**Screening crystals of space group R3m that contain ruthenium for a chosen density of states near the Fermi level**

Which of these 8 crystals of space group R3m that contain ruthenium has a density of states near the Fermi level of 1.05 states/eV per atom, within 0.02 states/eV per atom? We calculate the density of states near the Fermi level one candidate at a time with r2SCAN in VASP 6.6.1. Structure relaxation was done first, with PBEsol, and the values here build on those structures.

We already have the mean atomic mass of each candidate, shown below.

| candidate | mean atomic mass (u) |
|---|---|
| FeRuAs2O6 | 40 |
| MgRuP2 | 47 |
| ZnRuP2 | 57 |
| RuBiO3 | 72 |
| Ru4GeC3 | 64 |
| CoIr2Ru2 | 129 |
| CdRuP2 | 69 |
| Co2NiRu2 | 76 |

In earlier results for crystals of space group R3m that contain ruthenium, the density of states near the Fermi level was mostly higher where the mean atomic mass was higher. This tells us which candidate to try next.

1. First up is ZnRuP2, which gives 0.67 states/eV per atom.
2. Too low, which points to a higher mean atomic mass. Co2NiRu2, at 76 u, gives 1.06 states/eV per atom.

So this crystal is the one we were looking for.